Locating a target density among crystals that contain oxygen

One at a time, candidates from 12 crystals that contain oxygen are calculated with PBEsol in GPAW 26.7.0 until one shows a density of 6.33 g/cm³, within 0.09 g/cm³. The search can draw on the mean atomic mass of each candidate, already known and given in the table below.

```
candidate  structure  mean atomic mass (u)
Sr2TaBiO6     P2_1/c                    66
RuWMoO9         P4mm                    44
Mg2SnH2O5       Imm2                    25
ZrTiSn2O6        R3m                    47
La2TiBiO6         R3                    63
Ti3WO8          Cmmm                    38
Sr2TiBiO6      Fm-3m                    53
BiAsO4        P2_1/c                    58
BaCaSn2O6       Imm2                    51
YTaGe2O6       Fm-3m                    51
InAuO          P-42m                   109
Ba2SnPbO6      Fm-3m                    70
```

The choice of candidates rests on earlier results for crystals that contain oxygen: in these, a higher mean atomic mass usually comes with a higher density.

First, La2TiBiO6 is calculated. Its density comes out as 6.67 g/cm³.

This is too high, so a crystal with a lower mean atomic mass comes next: BiAsO4, with a mean atomic mass of 58 u. It gives 7.16 g/cm³.

With BiAsO4, the value moved away from the target instead of toward it. Evidently the mean atomic mass is not the only factor, and the search goes on. To bring the value down, a crystal with a lower mean atomic mass is needed. ZrTiSn2O6, with 47 u, gives 5.89 g/cm³.

Since the value is too low, Sr2TiBiO6 is chosen next for its higher mean atomic mass of 53 u. It yields 6.33 g/cm³.

With this result the search is complete after four runs, and this crystal is the one sought.